**Finding the number of layers that gives MgCdCl4 (C2/m) a chosen electron affinity**

We want to find the number of layers at which MgCdCl4 (C2/m) has an electron affinity of 3.94 eV, give or take 0.01 eV. To get there we run PBEsol+D3(BJ) calculations in SIESTA 5.4.2. One thing to keep in mind is that the structures were relaxed with PBE+D3(BJ) before these calculations were done. The list of possible settings is short: 1, 2, 3 and 5 layers. Nothing outside that list can be run.

Starting at 3 layers, we get 3.88 eV.

Too low so far, and one run doesn't tell us the direction. We try 5 layers next and get 3.93 eV.

That falls within the tolerance, so we are done.